Among 8 crystals that contain barium, the one with a minimum direct gap of 1.817 eV, within 0.020 eV, was sought. The minimum direct gap was calculated for one candidate at a time with optB88-vdW in CP2K. For each candidate, the formation energy is known from previous calculations and is shown in the table below.

```
candidate         formation energy (eV/atom)
BaHfS3 (P3m1)                         −1.854
BaTiS3 (P3m1)                         −1.596
Ba4Te3S (Pm-3m)                       −1.953
Ba3PbS4 (Pm-3m)                       −1.982
Ba3SnS4 (Pm-3m)                       −1.917
Ba3GeS4 (Pm-3m)                       −1.790
BaGeCl4 (P4/nmm)                      −1.958
BaZrS3 (P3m1)                         −1.871
```

Among crystals that contain barium, a higher formation energy has been found in earlier results to go mostly with a smaller minimum direct gap, and the choice of candidates was guided accordingly.

1. A value of 1.647 eV was obtained for the first candidate, Ba4Te3S.
2. Too low a result led to the choice of a crystal with a lower formation energy, namely Ba3PbS4 (−1.982 eV/atom), which yielded 1.817 eV.

This crystal is thus the one that was looked for, and no further candidates were calculated.